Calculations with PBE, performed in Quantum ESPRESSO 7.5, are used to find the share of P replaced by N that brings the volume per atom of GaP (zinc blende) to 13.47 Å³ within 0.50 Å³. The set of settings for which runs are possible is limited to 0, 25, 50, 75 and 100 %.

The initial run is performed at 100 % and gives 11.76 Å³. Since the value at the extreme setting used first was too low, the search was continued on the only remaining side, with 50 %. A value of 15.93 Å³ was obtained. A straight line through the last two results reaches the target at about 79 %. The nearest available setting, 75 %, gives 13.81 Å³. This is within the tolerance of the target, 13.47 Å³, and the search was ended after three runs.

The calculations discussed in this section are collected below, listed in the order in which they were made.

```
share replaced (%)	volume per atom (Å³)
100	11.76
50	15.93
75	13.81
```